The longitudinal speed of sound of crystals that contain titanium and the search for a target value

Among 12 crystals that contain titanium, one with a longitudinal speed of sound of 5.7 km/s (tolerance 0.2 km/s) is sought. Each candidate is calculated in turn with BEEF-vdW in VASP 6.6.1. The mean atomic mass, already known, is listed for each candidate:

| candidate | structure | mean atomic mass (u) |
|---|---|---|
| TiZn2GeO6 | R3 | 34.7 |
| TiZnCu2Se2S2 | Fmm2 | 57.8 |
| TiNbAl2 | P4/mmm | 48.7 |
| Ti4PdPt3Ge4 | P-43m | 97.8 |
| TiCr3N4 | Pm-3m | 32.5 |
| TiO2 | Fd-3m | 26.6 |
| Ti3CrN4 | Pm-3m | 31.5 |
| TiAl | P4/mmm | 37.4 |
| Ti4Pd3PtGe4 | P-43m | 83.0 |
| Ti3Cu | Pm-3n | 51.8 |
| Ti4C3N | Pm-3m | 30.2 |
| TiNi3 | Cu3Au type | 56.0 |

Earlier results for crystals that contain titanium show that those with a higher mean atomic mass mostly have a lower longitudinal speed of sound. This guides the choice.

First: TiAl, giving 7.4 km/s. Too high, hence TiZnCu2Se2S2, with mean atomic mass 57.8 u, which is higher. It gives 4.5 km/s. The last two results, joined by a straight line, point to a mean atomic mass near 49.4 u. TiNbAl2, at 48.7 u, comes nearest and gives 6.7 km/s. A straight line through the last two results puts the target at a mean atomic mass of about 52.8 u. Nearest among those left is Ti3Cu (51.8 u), which gives 5.8 km/s. The result meets 5.7 km/s within the tolerance, and this crystal is the one looked for.